Goal: find the share of P replaced by As that gives Ga2InP3 (Cm) a lattice parameter a of 21.18 Å, to within 0.04 Å. Each run is an r2SCAN calculation in VASP. The available settings are 0, 16.7, 50, 83.3 and 100 %. No other settings can be run.

We start at 16.7 %. The result is 20.66 Å.

The result is below the target. A single run cannot tell the direction, so the next one is at 83.3 %. It gives 21.21 Å.

The value is close enough. The search ends after two runs.

An interpolation between runs puts exactly 21.18 Å at about 79.7 %.